Selecting a crystal with a target ionisation energy from films with (110) faces

We searched 10 films with (110) faces for a crystal whose ionisation energy equals 6.6 eV to within 0.1 eV, calculating one candidate at a time with LDA in CP2K 2026.2. The geometries used here were taken from earlier relaxations with PBE. Earlier calculations had given the band gap of every candidate. These values are collected in the following table.

| candidate | crystal structure | film | band gap (eV) |
|---|---|---|---|
| LaOF(110) | half-Heusler | 4.1 Å | 4.2 |
| GaAs(110) | zinc blende | 14.2 Å | 0.6 |
| BN(110) | zinc blende | 7.7 Å | 2.3 |
| GaCuSe2(110) | I-42d | 8.0 Å | 0.9 |
| BAs(110) | zinc blende | 10.2 Å | 0.5 |
| SiC(110) | zinc blende | 15.5 Å, H-capped | 1.7 |
| Y2Si2O7(110) | C2/m | 5.4 Å | 3.5 |
| SnSiO4(110) | I4_1/amd | 4.6 Å | 1.5 |
| Cs2KScCl6(110) | Fm-3m | 15.7 Å | 3.6 |
| In2PN(110) | – | 8 Å, N at the surface | 0.2 |

Among films with (110) faces, earlier results showed that the ionisation energy was mostly higher where the band gap was larger, and candidates were chosen accordingly.

The search began with GaAs(110), which gave 5.0 eV. The value was below the target. A crystal with a larger band gap, Y2Si2O7(110) at 3.5 eV, was calculated next and yielded 6.4 eV. According to a linear estimate, the target corresponded to a band gap of about 3.9 eV. The next candidate was Cs2KScCl6(110) (3.6 eV), which gave 6.7 eV. This crystal was therefore the one sought, and the search ended.